### A search of crystals of space group C222 for a target formation energy

This section shows how to search a set of 12 crystals of space group C222 for a formation energy of −3.44 eV/atom, within 0.10 eV/atom. The formation energy of each candidate is calculated in turn with r2SCAN in VASP 6.6.1.

Before we begin, it is helpful to see the mean nearest-neighbour distance of each candidate. The values in the table come from earlier calculations.

| candidate | mean nearest-neighbour distance (Å) |
|---|---|
| Nb2MoSi6 | 2.5511 |
| Sc2TaNbO8 | 1.9922 |
| W2MoSn6 | 2.9007 |
| InAlSb2 | 2.8785 |
| CoNiSn8 | 2.6826 |
| HfMo2Si6 | 2.5496 |
| Ti2VMoSi8 | 2.4922 |
| SrCa3Si8 | 2.5731 |
| Zr3TaSi8 | 2.6086 |
| HfNb3O8 | 2.0201 |
| Ti3TaSi8 | 2.5299 |
| Hf3TaSi8 | 2.5912 |

Within crystals of space group C222, earlier results show that the formation energy is mostly higher when the mean nearest-neighbour distance is larger. This observation guides the choice that follows.

We begin with Ti2VMoSi8. Its formation energy comes out as −0.47 eV/atom. The result lies above the target. We therefore turn to Sc2TaNbO8, which has a smaller mean nearest-neighbour distance of 1.9922 Å, and obtain −3.42 eV/atom. This crystal therefore meets the target of −3.44 eV/atom, and the search is complete. It took two runs.